Our aim is a lattice parameter b of 3.8746 Å for SnGeSiC (Pmm2), within 0.0050 Å, by choosing the pressure. We find the right setting through r2SCAN calculations done with VASP. Keep in mind that runs are possible at 0, 4, 8, 12 and 16 GPa and at no other settings.

A first run at 0 GPa gives a value of 3.9550 Å. The result is too high. Physics helps with the next choice here: pressure usually shortens the lattice parameters. Following this, we move to 4 GPa, which gives 3.9154 Å. A straight line through the last two runs reaches the target at about 8.1 GPa. The nearest setting available is 8 GPa, which gives 3.8834 Å. The direction was right, but the target is not yet reached. Going on to 12 GPa, we obtain 3.8583 Å. The search ends without a matching setting. The settings 8 GPa and 12 GPa are neighbours, and the target of 3.8746 Å lies between their results, but neither result falls within the tolerance. The closer of the two is 8 GPa, with 3.8834 Å. A straight line between the two results would reach the target at about 9.4 GPa.